Which of 10 crystals of four elements has an effective electron mass of 1.170 mₑ, within 0.050 mₑ? Candidates were calculated one at a time with r2SCAN in GPAW 26.7.0.

Each candidate's minimum direct gap, known from previous calculations, is shown in the table below.

<table>
<tr><th>candidate</th><th>minimum direct gap (eV)</th></tr>
<tr><td>Zr2Si2SO7 (Cm)</td><td>3.60</td></tr>
<tr><td>ZnCdHgSe3 (P3m1)</td><td>0.43</td></tr>
<tr><td>BaSrHgP2 (Cmc2_1)</td><td>0.71</td></tr>
<tr><td>Li2ScSbS4 (C2/m)</td><td>1.60</td></tr>
<tr><td>NaSn2BiO6 (P4mm)</td><td>2.77</td></tr>
<tr><td>Ge7Te3Se3S (Cm)</td><td>0.55</td></tr>
<tr><td>Mg3ZnSeS3 (Pm)</td><td>3.25</td></tr>
<tr><td>LuScB2S6 (R-3)</td><td>2.37</td></tr>
<tr><td>ZrSi2GeO8 (C2/m)</td><td>3.70</td></tr>
<tr><td>HfBN2Cl (I-4m2)</td><td>3.60</td></tr>
</table>

Among crystals of four elements, earlier results had shown that the effective electron mass was mostly larger where the minimum direct gap was larger. The candidates were picked with this in mind.

1. Ge7Te3Se3S came first and gave an effective electron mass of 0.179 mₑ.
2. The value was below the target. A larger minimum direct gap was needed, and LuScB2S6, at 2.37 eV, gave 1.057 mₑ.
3. A straight line through the last two results put the target at a minimum direct gap of about 2.60 eV. Of the candidates left, NaSn2BiO6 came nearest, at 2.77 eV, and gave 0.299 mₑ.
4. With NaSn2BiO6, the result moved away from the target despite its minimum direct gap. The rule of thumb did not hold here, and the search went on. Being too low, the result pointed to a larger minimum direct gap. ZrSi2GeO8 (3.70 eV) was calculated next and gave 1.169 mₑ.

This crystal met the target within the tolerance, so the search ended here.